# Volume per atom of CaTe (rock salt) as a function of biaxial strain in the (001) plane

This entry tracks a search over biaxial strain in the (001) plane for CaTe (rock salt). The target is a volume per atom of 32.5 Å³ within 0.1 Å³, and each run uses PET-OMat-S in UPET. Runs can be done at -3.6, -2.4, -1.2 and 0 % only.

First run at 0 %: 32.8 Å³.
With the value too high and the fact that stretching a crystal usually gives it more volume, -2.4 % is the next setting to run. It yields 31.5 Å³.
Bracketed by -2.4 % and 0 %. Next is -1.2 %, which sits between them, with 32.1 Å³.
Neither -1.2 % nor 0 % comes within tolerance of the target, although the two neighbours bracket 32.5 Å³. Of the two, 0 % is closer, at 32.8 Å³. By linear interpolation the target would sit at about -0.5 %.